At what strain along [010] under uniaxial stress does the density of WMoN2 (Imm2) reach 12.782 g/cm³, to within 0.020 g/cm³? This is answered with a series of MACE-MPA-0 calculations in MACE. Calculations can be carried out only at -2.4, -1.2, 0, +1.2 and +2.4 %, so any answer is restricted to these settings.

A first calculation at −1.2 % returns 13.027 g/cm³. Because stretching a crystal usually lowers its density and the current value is too high, the workflow selects 0 % as the next setting. It returns 12.949 g/cm³. A linear estimate from the last two results puts the target at roughly +2.6 %, so the next run is at +2.4 %. It gives 12.779 g/cm³. This lies within the tolerance, so the search ends.